Among 12 zinc-doped crystals, we look for a substitution energy of 1.835 eV within 0.100 eV. Candidates are run one after another with PET-OMat-S in UPET 0.3.1. Below, each candidate is listed with its change in volume per atom from earlier calculations.

```
candidate    crystal structure                                                               defect  change in volume (%)
Al2InAsN2                I-4m2                                           Zn-doped, cell of 30 atoms                  −2.4
ScAl2GaN4                   Pm                                           Zn-doped, cell of 32 atoms                   0.7
Zr3Ag                   P4/mmm    Zn-doped, −1% biaxial strain in the (001) plane, cell of 32 atoms                  −0.5
MnPd                 CsCl type                                           Zn-doped, cell of 32 atoms                  −0.5
CdAg2SiS4               Pmn2_1                                           Zn-doped, cell of 32 atoms                  −1.7
CoNi2RuSi8                P2/m                                           Zn-doped, cell of 24 atoms                   2.5
LiH                       R-3m  Zn-doped, −2.4% biaxial strain in the (111) plane, cell of 32 atoms                   0.0
Zr2Cu                   I4/mmm                                           Zn-doped, cell of 27 atoms                   0.6
AlIn2Sb2As                P3m1                                           Zn-doped, cell of 24 atoms                  −2.2
Al3Ga2InAs6                 Pm                                           Zn-doped, cell of 24 atoms                  −0.3
Al4In2As5P                P3m1                                           Zn-doped, cell of 36 atoms                   0.1
CuCSN                   P6_3mc                                           Zn-doped, cell of 32 atoms                   0.9
```

Earlier results for zinc-doped crystals show that those with a larger change in volume per atom mostly have a higher substitution energy. This guides the choice of candidates.

We start with Zn-doped Zr3Ag, which gives −0.653 eV. The value lies below the target. Next is Zn-doped CoNi2RuSi8, whose change in volume per atom of 2.5 % is larger, and it gives 2.408 eV. Too high. Moving to a smaller change in volume per atom, we try Zn-doped ScAl2GaN4 (0.7 %) and get 1.885 eV. Here the search ends, since this is the crystal that was looked for.